Among 12 crystals of space group R3m, the aim is to find one whose maximum zone-centre phonon frequency without LO shift is 283.74 cm⁻¹, within 20.00 cm⁻¹. Each candidate is calculated in turn with AM05 using SIESTA 5.4.2. For each candidate, the volume per atom is already known from earlier calculations:

| candidate | volume per atom (Å³) |
|---|---|
| SrZrAg2Sn2 | 25.28 |
| Cd2TeSe | 31.71 |
| Ga2AsP | 21.80 |
| AlInO3 | 11.10 |
| Ga2CS | 16.15 |
| KLaBrN | 25.31 |
| ZnSiN2 | 10.48 |
| CdSnPb2Se4 | 26.98 |
| Mg2TeSe | 30.56 |
| MgZnO2 | 12.01 |
| MgSnN2 | 14.47 |
| CsS3Cl | 40.64 |

Among crystals of space group R3m, a larger volume per atom has mostly gone with a lower maximum zone-centre phonon frequency without LO shift in earlier results, and the search uses this as a guide.

First, Ga2CS is calculated. Its maximum zone-centre phonon frequency without LO shift is 626.17 cm⁻¹. That is too high, so a crystal with a larger volume per atom comes next: Mg2TeSe, whose volume per atom is 30.56 Å³. It gives 295.12 cm⁻¹. This crystal is the one that was looked for, so the search ends after two runs.